The question is which biaxial strain in the (001) plane gives K2PtBr4 (P4/mmm) an effective electron mass of 0.675 mₑ, with a tolerance of 0.004 mₑ. LAK calculations in VASP settle it. The available settings are -2, -1, 0, +1 and +2 %. No other setting can be run.

The search begins at 0 %, with a result of 0.654 mₑ. That is too low, and one run does not show which way to go, so a second run follows at +2 %. It gives 0.700 mₑ.

By a straight line through the last two runs, the target lies at about +0.9 %. Taking the nearest setting, +1 %, the result is 0.676 mₑ. That result is within the tolerance, and the search stops after three runs.